Goal: among 12 crystals that contain bismuth, find one with a maximum atomic spin moment of 3.51 μB, within 0.10 μB. Maximum atomic spin moment is calculated one candidate at a time with PBE in the unnamed code. Volume per atom of the candidates, from earlier calculations:

```
candidate       structure  volume per atom (Å³)
MnSnBi2O6              Cm                  15.4
TiCo2Bi           Heusler                  15.1
BaMnBiSb           I4/mmm                  31.7
NiBiSO2              P4mm                  15.5
VBiO3                 R3m                  13.0
BaMnBiP            I4/mmm                  27.6
GdPtBi       half-Heusler                  26.1
Mn2Bi2Se2O3        I4/mmm                  17.4
Fe2RuBiO6              R3                  11.8
RuBiO3                R3m                  13.5
BaMnBiAs           I4/mmm                  28.9
Mn3Ni3BiP2            P-6                  13.5
```

The choice follows a trend seen before in crystals that contain bismuth. A larger volume per atom there mostly means a larger maximum atomic spin moment. RuBiO3 is run first and gives 0.54 μB. Result too low. Next candidate BaMnBiP, volume per atom 27.6 Å³, larger than before. Result 3.46 μB. This crystal meets the target within tolerance. The search stops here.